Finding the strain along [100] under uniaxial stress that gives In3AsP2 (Imm2) a wanted volume per atom

We determine the strain along [100] under uniaxial stress for which the volume per atom of In3AsP2 (Imm2) equals 27.65 Å³ within 0.03 Å³, and we do so by running PET-OMat-S calculations in UPET 0.3.1. Only the settings 0, +1.5, +3 and +4.5 % are open to us for calculations.

The search starts at 0 %, where the result is 27.47 Å³.

The current value is too low, and stretching a crystal usually gives it more volume. The next setting is therefore +1.5 %. It returns 27.66 Å³.

The result falls within the tolerance, so no further run is needed.